Identification of a crystal with a given formation energy among crystals that contain germanium

This entry searches 11 crystals that contain germanium for a formation energy of −0.87 eV/atom, allowing a deviation of 0.10 eV/atom. Each candidate is calculated separately with MACE-MPA-0 in MACE 0.3.16.

Previous calculations have established the volume per atom of all candidates. The values are collected in the table that follows.

| candidate | volume per atom (Å³) |
|---|---|
| Zr2SiGeO8 (Cmmm) | 11.0 |
| Nb3Ge4Sn (Pmm2) | 20.6 |
| Si2Ge2PbC (Imm2) | 21.7 |
| LaGeAs (I-4m2) | 24.3 |
| Si8Ge7C (F-43m) | 20.3 |
| Ge2SnPbSe4 (P4/mmm) | 26.0 |
| Mn2Cu4SiGeS8 (Pm) | 19.1 |
| TiGeO4 (P321) | 20.2 |
| Si3GeO8 (R3m) | 18.2 |
| BaNi2SiGe (I4mm) | 20.4 |
| LaVGe3 (P6_3/mmc) | 19.2 |

Within crystals that contain germanium, earlier calculations show that a higher formation energy mostly accompanies a larger volume per atom. Candidates are chosen with this in mind. The first candidate is Ge2SnPbSe4, for which the formation energy comes out as −0.31 eV/atom. Being too high, this result points to a crystal with a smaller volume per atom. The choice falls on LaGeAs (24.3 Å³), which yields −0.81 eV/atom. Since this result is within the tolerance, the crystal in question is the one looked for.